We determine the share of Sc replaced by La at which the transverse speed of sound of ScAs (rock salt) reaches 3.0 km/s to within 0.1 km/s, using PBEsol calculations performed with VASP. The set of settings at which runs were possible comprises 0, 25, 50, 75 and 100 % and no others.

At 50 %, the first result is 2.8 km/s. The first value is below the target, and a single point cannot show the trend. A run at 100 % therefore follows, giving 2.6 km/s. Since the previous step led away from the target, the next calculation is placed on the other side, at 0 %, yielding 3.4 km/s. The results at 0 % and 50 % bracket the target. A run at the intermediate setting 25 % gives 3.0 km/s. This falls within the tolerance, and the search is accordingly concluded.

A summary of all runs, arranged in the order in which they were made, is provided below.

```
share replaced (%)  transverse speed of sound (km/s)
50                                               2.8
100                                              2.6
0                                                3.4
25                                               3.0
```